To find which of 12 crystals of four elements has a mean nearest-neighbour distance of 1.933 Å within 0.030 Å, candidates are calculated one at a time with PBE+D3(BJ) in CP2K. The candidates and their known mean atomic mass are as follows:

```json
[
  {"candidate": "Bi4SbBrO4 (C2/m)", "mean atomic mass (u)": 110.16},
  {"candidate": "AlGaPN (Pmm2)", "mean atomic mass (u)": 35.42},
  {"candidate": "CdHgTeSe (P3m1)", "mean atomic mass (u)": 129.89},
  {"candidate": "CdHgTeSe (R3m)", "mean atomic mass (u)": 129.89},
  {"candidate": "BaBiS2Br (I4mm)", "mean atomic mass (u)": 98.07},
  {"candidate": "AlGaSbAs (R3m)", "mean atomic mass (u)": 73.35},
  {"candidate": "Ga2InAsN2 (I-4m2)", "mean atomic mass (u)": 59.53},
  {"candidate": "MgAlInO4 (R3m)", "mean atomic mass (u)": 32.87},
  {"candidate": "CsCdIF2 (Pmmm)", "mean atomic mass (u)": 82.04},
  {"candidate": "MgZn2Cd2Te5 (R3m)", "mean atomic mass (u)": 101.79},
  {"candidate": "BaSr2Sn3O9 (P-3m1)", "mean atomic mass (u)": 54.18},
  {"candidate": "Al4SbAs2P (Cm)", "mean atomic mass (u)": 51.31}
]
```

The choice is guided by a trend seen in earlier results for crystals of four elements: those with a higher mean atomic mass mostly show a larger mean nearest-neighbour distance. The first candidate is AlGaPN, with a mean nearest-neighbour distance of 2.067 Å. Too high, so MgAlInO4 is tried next, with a lower mean atomic mass of 32.87 u. Its result is 1.948 Å. Since the value is within the tolerance, this crystal is the answer, and no further crystals need to be checked.